Here we look for a crystal among 15 films with (111) faces with a surface energy of 2.4 J/m², within 0.1 J/m², calculating the surface energy with PBEsol in Quantum ESPRESSO candidate by candidate. The mean nearest-neighbour distance of each candidate comes from earlier calculations and is collected in the following table.

```
candidate,crystal structure,film,mean nearest-neighbour distance (Å)
Al3Cu(111),Cu3Au type,6.7 Å,2.6848
CoSi2(111),fluorite,9.2 Å,2.2873
Rb2SbBr6(111),Fm-3m,12.3 Å,2.8883
Cu(111),fcc,10.3 Å,2.5123
Mg2Sn(111),antifluorite,7.8 Å,2.8594
Rh(111),fcc,15.3 Å,2.6513
Fe(111),bcc,4.0 Å,2.2879
Fe3Ni(111),Cu3Au type,4.0 Å,2.4642
Ru(111),fcc,6.5 Å,2.5981
Nb(111),bcc,6.7 Å,2.6553
Rb2SnBr6(111),Fm-3m,12.3 Å,2.8391
LiAu3(111),Cu3Au type,4.6 Å,2.7925
Pt(111),fcc,18.1 Å,2.7630
AlPt3(111),Cu3Au type,6.7 Å,2.7004
TiPt3(111),Cu3Au type,13.5 Å,2.6555
```

In earlier results for films with (111) faces, the ones with a larger mean nearest-neighbour distance mostly had a lower surface energy. This serves as a guide for the search. The first candidate is TiPt3(111), and its surface energy comes out as 2.0 J/m². To bring the value up, a crystal with a smaller mean nearest-neighbour distance is needed. Ru(111), with a mean nearest-neighbour distance of 2.5981 Å, gives 2.6 J/m². Drawing a straight line through the two latest results, the target should lie near a mean nearest-neighbour distance of 2.6172 Å. The closest remaining candidate is Rh(111) (2.6513 Å), which yields 2.4 J/m². So this is the crystal in question, and the search stops after three runs.